At what pressure does CrMoO6 (P4/mmm) get a density of 4.19 g/cm³, within 0.01 g/cm³? Calculations with LDA in CP2K answer that. As for the grid, it covers 0, 2.5, 5 and 7.5 GPa and nothing in between, since no other settings could be run.

A first run at 0 GPa yields 4.06 g/cm³. Here the physics helps: pressure raises the density. With the current value too low, the search moves to 5 GPa, giving 4.15 g/cm³.

Linearly, the last two runs point to about 7.2 GPa. I used 7.5 GPa, the nearest setting, and got 4.19 g/cm³. Close enough: the result is within tolerance, and three runs were needed in total.